The aim is to find the strain along a shortest lattice vector under uniaxial stress at which the mean nearest-neighbour distance of AlBN2 (single layer) reaches 1.5384 Å, to within 0.0010 Å. This is determined from calculations with PET-OMAD-S in UPET. Calculations are available only at 0, +1.5, +3 and +6 %.

The initial calculation, at 0 %, returns 1.5353 Å.

At this stage the result is too low. It is known that stretching a crystal usually moves its atoms apart, so the search moved to +1.5 %, which gave 1.5411 Å.

The search ends without a match. Settings 0 % and +1.5 % are neighbours whose results bracket 1.5384 Å, yet both fall outside the tolerance. Of the two, +1.5 % comes closest at 1.5411 Å. Linear interpolation puts the target at roughly +0.8 %.